Which biaxial strain in the (100) plane gives GeSn (Imm2) a density of 5.63 g/cm³, within 0.01 g/cm³, is the question here, and calculations with GFN1-xTB in tblite 0.8.0 settle it. Runs are available at -1.2, 0, +1.2 and +2.4 % and at no other settings.

At 0 %, the first calculation yields 5.59 g/cm³. The search now has a value that is too low. Because stretching a crystal usually lowers its density, it turns to −1.2 %, and this run produces 5.63 g/cm³. This meets the target of 5.63 g/cm³ within the tolerance, so no further runs are needed.